BaNbO3 (cubic perovskite): choosing the biaxial strain in the (001) plane to reach a target volume per atom

This section describes a search: at which biaxial strain in the (001) plane does the volume per atom of BaNbO3 (cubic perovskite) come to 13.71 Å³, within 0.03 Å³? The calculations were done with PBE, using SIESTA 5.4.2. For this question the available settings are -3, -2, -1 and 0 %. Intermediate values cannot be run.

A first run at 0 % yields 14.10 Å³.

The result so far is too high, and stretching a crystal usually gives it more volume. On that basis the search continues with −1 %, which returns 13.91 Å³.

A straight line through the last two runs reaches the target at about −2.1 %. The nearest available setting is −2 %, which gives 13.72 Å³.

This is within the tolerance, so the search ends here.